Finding the pressure that gives AgGaS2 (I-42d) the wanted band gap

We look for the pressure that gives AgGaS2 (I-42d) a band gap of 1.02 eV, within 0.01 eV. Each run is a PBEsol calculation in the unnamed plane-wave code. The available settings are 0, 1, 2 and 4 GPa. No other values can be used.

We start at 0 GPa. The result is 0.93 eV. The first run used the setting at one end of the range, and its value is too low. Only settings on one side are left. The next run uses 1 GPa. It gives 0.97 eV. A linear estimate from the last two runs gives about 2.3 GPa. The nearest setting available is 2 GPa. There we get 1.01 eV. This is within the tolerance, so the search ends.

The following table gives each run from the steps above, in the order they were made.

```
pressure (GPa)  band gap (eV)
0                        0.93
1                        0.97
2                        1.01
```